### Search among crystals that contain silicon for a target maximum zone-centre phonon frequency without LO shift

It is to be determined which of 11 crystals that contain silicon reaches a maximum zone-centre phonon frequency without LO shift of 506.78 cm⁻¹, with a tolerance of 6.00 cm⁻¹. The calculations are run one candidate at a time in GPAW, with r2SCAN.

Known values of mean atomic mass for all candidates are given in the following table.

```
candidate    structure  mean atomic mass (u)
Si2GeSn          P-4m2                    62
RuSi2         fluorite                    52
SiGe7             P3m1                    67
Si3Ge             P2/m                    39
CeCu2Si2        I4/mmm                    65
SiGe             P-6m2                    50
Si3Ge             P3m1                    39
MgSiSb2           P3m1                    74
SiGe       zinc blende                    50
SiGe          wurtzite                    50
SiGe                Cm                    50
```

The candidates were chosen with the help of a trend seen in earlier results for crystals that contain silicon: where the mean atomic mass is higher, the maximum zone-centre phonon frequency without LO shift is mostly lower.

1. For SiGe (P-6m2), the first candidate, a maximum zone-centre phonon frequency without LO shift of 471.15 cm⁻¹ is calculated.
2. Too low a value is found, so the search moves to a lower mean atomic mass. For Si3Ge (P2/m), with 39 u, 503.15 cm⁻¹ is obtained.

This crystal is therefore the one that was sought, and the search ends after two runs.